Which of 15 films with (110) faces has an ionisation energy of 5.606 eV, within 0.100 eV? We calculate the ionisation energy one candidate at a time with PBEsol in VASP. The crystal structures were relaxed beforehand with PBE. Here is the band gap of each candidate, as found in earlier calculations.

<table>
<tr><th>candidate</th><th>crystal structure</th><th>film</th><th>band gap (eV)</th></tr>
<tr><td>AlCuS2(110)</td><td>I-42d</td><td>7.5 Å</td><td>1.774</td></tr>
<tr><td>InAs(110)</td><td>zinc blende</td><td>17.5 Å</td><td>0.293</td></tr>
<tr><td>In5Sb3P2(110)</td><td>–</td><td>12 Å, P at the surface</td><td>0.249</td></tr>
<tr><td>Ge(110)</td><td>diamond</td><td>10.2 Å, H-capped</td><td>0.537</td></tr>
<tr><td>AlHO2(110)</td><td>Pnma</td><td>6.9 Å</td><td>3.106</td></tr>
<tr><td>RbNaICl(110)</td><td>P4mm</td><td>12.9 Å</td><td>3.819</td></tr>
<tr><td>AgGaS2(110)</td><td>I-42d</td><td>8.2 Å</td><td>1.556</td></tr>
<tr><td>GaCuTe2(110)</td><td>I-42d</td><td>8.6 Å</td><td>0.887</td></tr>
<tr><td>Cd2As2O7(110)</td><td>C2/m</td><td>16.7 Å</td><td>1.625</td></tr>
<tr><td>Sb4Te3Se3(110)</td><td>C2/m</td><td>14.0 Å</td><td>0.560</td></tr>
<tr><td>SiGe(110)</td><td>zinc blende</td><td>7.9 Å, H-capped</td><td>1.168</td></tr>
<tr><td>Sn4PbTe5(110)</td><td>I4/mmm</td><td>12.9 Å</td><td>0.569</td></tr>
<tr><td>BiVO4(110)</td><td>I4_1/amd</td><td>10.5 Å</td><td>2.477</td></tr>
<tr><td>Li3Sb(110)</td><td>Fm-3m</td><td>13.9 Å</td><td>1.036</td></tr>
<tr><td>CsTlBrCl(110)</td><td>P4mm</td><td>6.9 Å</td><td>3.591</td></tr>
</table>

In earlier results for films with (110) faces, band gap and ionisation energy mostly rise together: a larger band gap tends to mean a higher ionisation energy. The first candidate is GaCuTe2(110), with an ionisation energy of 4.819 eV. The value falls short, so we look for a larger band gap. AlCuS2(110) has 1.774 eV and gives 5.575 eV. That meets the target of 5.606 eV, and this crystal is the one we were after.